We search among 9 crystals of three elements for one with a formation energy of −1.275 eV/atom within 0.080 eV/atom, computing one candidate at a time with SevenNet-l3i5 in SevenNet. The mean atomic mass is already known for every candidate. The table lists it:

| candidate | mean atomic mass (u) |
|---|---|
| TiRuO3 (R3c) | 39.4 |
| In2AuSb3 (P-3m1) | 132.0 |
| Ge3SnO8 (P2) | 38.7 |
| HfIn3N4 (Pm-3m) | 72.4 |
| HfTiN (Cmmm) | 80.1 |
| Sr2PdO3 (Immm) | 54.9 |
| ZrHf3N2 (Cc) | 109.1 |
| ScGaO3 (Cm) | 32.5 |
| Ni8SiGe3 (P-6m2) | 59.6 |

Among crystals of three elements, a higher mean atomic mass mostly goes with a higher formation energy, according to earlier results. We use this to pick the next candidate. We begin with ScGaO3 and find −2.608 eV/atom. Too low. Next comes HfTiN, with a higher mean atomic mass of 80.1 u. We obtain −1.303 eV/atom. The result lies within the tolerance. We take this crystal as the answer and end the search.